## The maximum zone-centre phonon frequency without LO shift of RuO2 (rutile) as a function of biaxial strain in the (001) plane

We want to find the biaxial strain in the (001) plane at which RuO2 (rutile) has a maximum zone-centre phonon frequency without LO shift of 758.15 cm⁻¹, to within 3.00 cm⁻¹. The calculations use HSE06 in the unnamed code. Only the settings -2.25, -1.5, -0.75 and 0 % can actually be computed here.

We start at −0.75 % and get 738.21 cm⁻¹.

Too low so far. A second run at 0 %, to learn the direction, gives 716.48 cm⁻¹.

A straight line through the last two runs reaches the target at about −1.44 %. The nearest available setting is −1.5 %, and it gives 760.13 cm⁻¹.

The run at −1.5 % gives 760.13 cm⁻¹, close enough to 758.15 cm⁻¹, and we stop after three runs.

The table below lists all the runs described above, in the order they were made.

```
strain (%)  max. phonon at Γ, no LO shift (cm⁻¹)
−0.75                                     738.21
0                                         716.48
−1.5                                      760.13
```